### Finding the right strain along a shortest lattice vector under uniaxial stress for a chosen band gap in WS2 (single layer)

The goal is a band gap of 1.61 eV for WS2 (single layer), give or take 0.02 eV. The question is what strain along a shortest lattice vector under uniaxial stress gets there. We use rSCAN calculations in GPAW to find out. Runs were possible at a fixed set of settings only. These were 0, +1.5, +3 and +4.5 %.

A first calculation at +1.5 % gives 1.76 eV. The result is above the target. We need a second point to learn the direction. At +4.5 %, we get 1.46 eV. A linear estimate from the last two results points to about +3.0 %. We run the closest setting, +3 %, and get 1.60 eV. This is close enough to the target of 1.61 eV. The search stops after three runs.